Si7SnC8 (Cm): setting the lattice parameter b with the pressure

At what pressure does the lattice parameter b of Si7SnC8 (Cm) come to 3.116 Å, within 0.003 Å? Calculations with r2SCAN in VASP 6.6.1 answer this. The available settings are limited to 0, 3, 6 and 9 GPa.

At 0 GPa, the first calculation yields 3.136 Å. Our current value is too high, and pressure usually shortens the lattice parameters. The search therefore moves to 3 GPa, which gives 3.122 Å.

That moved toward the target without reaching it. The next run is further on, at 6 GPa, and gives 3.108 Å. No setting reaches the target. The settings 3 GPa and 6 GPa are neighbours, and the target of 3.116 Å lies between their results, but neither result is within the tolerance. The closer one is 3 GPa, with 3.122 Å. A straight line between the two results would reach the target at about 4.3 GPa.